Using VASP with PBE, runs for ScGaN2 (P3m1) at different values of biaxial strain in the (11-20) plane are made until the density comes within 0.01 g/cm³ of 4.57 g/cm³. Runs can be done at -2, -1, 0, +1 and +2 % only.

First run at 0 %: 4.48 g/cm³.

Because stretching a crystal usually lowers its density, a value that is too low means stepping toward -2 %. Result: 4.57 g/cm³. This meets the tolerance. Search finished.